## Screening crystals of space group P2_1/c for a chosen formation energy

Which of 14 crystals of space group P2_1/c reaches a formation energy of −1.1060 eV/atom, within 0.1000 eV/atom? Each candidate is calculated in turn with PBEsol in the unnamed plane-wave code.

Earlier calculations give the mean nearest-neighbour distance of each candidate, as listed in the table below.

<table>
<tr><th>candidate</th><th>mean nearest-neighbour distance (Å)</th></tr>
<tr><td>ScAl2BiO6</td><td>1.8478</td></tr>
<tr><td>TaInSe2S2</td><td>2.4841</td></tr>
<tr><td>HfTiO4</td><td>1.9675</td></tr>
<tr><td>CaMgO4</td><td>1.7125</td></tr>
<tr><td>Ca2GeO4</td><td>1.9146</td></tr>
<tr><td>ZrGeO4</td><td>1.9001</td></tr>
<tr><td>La2ScInO6</td><td>2.1536</td></tr>
<tr><td>PtI2</td><td>2.5952</td></tr>
<tr><td>RbSeCF3</td><td>1.7281</td></tr>
<tr><td>HfVS4</td><td>2.3513</td></tr>
<tr><td>MgSiO3</td><td>1.6991</td></tr>
<tr><td>SrSnS2</td><td>2.7009</td></tr>
<tr><td>FeAsS</td><td>2.2219</td></tr>
<tr><td>ScTaPb2O6</td><td>2.1155</td></tr>
</table>

In crystals of space group P2_1/c, as earlier results show, the formation energy mostly rises with the mean nearest-neighbour distance, being higher where the mean nearest-neighbour distance is larger, and the choice follows this.

Starting with ScTaPb2O6, the result is −2.4288 eV/atom. The result is too low, which points to a larger mean nearest-neighbour distance. The next candidate is therefore PtI2, with a mean nearest-neighbour distance of 2.5952 Å, and it gives −0.3501 eV/atom. Drawn through the last two results, a straight line meets the target at a mean nearest-neighbour distance of about 2.4208 Å. Nearest among those left is TaInSe2S2, at 2.4841 Å. It yields −0.5168 eV/atom. A straight line through the two latest results suggests a mean nearest-neighbour distance near 2.0914 Å. The remaining crystal closest to it is La2ScInO6 (2.1536 Å), with a result of −3.0912 eV/atom. The last two results, joined by a straight line, point to a mean nearest-neighbour distance of about 2.4085 Å. Of the remaining crystals, HfVS4, with 2.3513 Å, is closest and gives −1.1118 eV/atom. This crystal matches the target, and the search ends here.